One at a time, 9 crystals that contain zinc are calculated with HSE06 in VASP until one gives a band gap of 1.7 eV within 0.1 eV. All structures had previously been relaxed at the PBEsol level. For every candidate, mean atomic mass is known in advance:

```
candidate	structure	mean atomic mass (u)
ZnGeO3	C2/m	37.2
ZnCdTe2	P3m1	108.2
HfZnAl4N6	Cm	36.3
Zn4S3O	P3m1	46.7
ZnCd3Te2SeS	Pm	96.1
Zn3CdO4	P3m1	46.6
ZnBeSe2	P-4m2	58.1
ZnSnN2	R3m	53.0
Zn3As2	Pn-3m	69.2
```

Among crystals that contain zinc, a higher mean atomic mass has mostly gone with a smaller band gap in earlier results. The choice of candidates follows this trend. We begin with Zn3As2, obtaining 0.0 eV. A lower mean atomic mass is needed, and ZnGeO3 (37.2 u) is calculated next, returning 3.2 eV. The linear estimate for mean atomic mass is about 52.2 u. Of the remaining candidates, ZnSnN2 (53.0 u) is nearest and returns 0.0 eV. Next comes Zn3CdO4, whose mean atomic mass of 46.6 u is closest to the linear estimate of 44.6 u. Its result is 1.7 eV. The result matches the target of 1.7 eV, so this crystal is the one sought.